# Finding the pressure that gives Mo (bcc) a chosen lattice parameter a

We searched for the pressure that gave Mo (bcc) a lattice parameter a of 3.1501 Å, within 0.0030 Å. The calculations used MACE-MPA-0 in MACE. We could run the calculations at 0, 5, 10 and 20 GPa and at no other settings.

The first run was at 5 GPa. It gave 3.1349 Å. We had a value that was too low. The physics was clear: pressure usually shortens the lattice parameters. So 0 GPa came next. Its result was 3.1512 Å. That fell within the tolerance. No further run was needed. Interpolating between the runs, exactly 3.1501 Å would have been reached at about 0.34 GPa.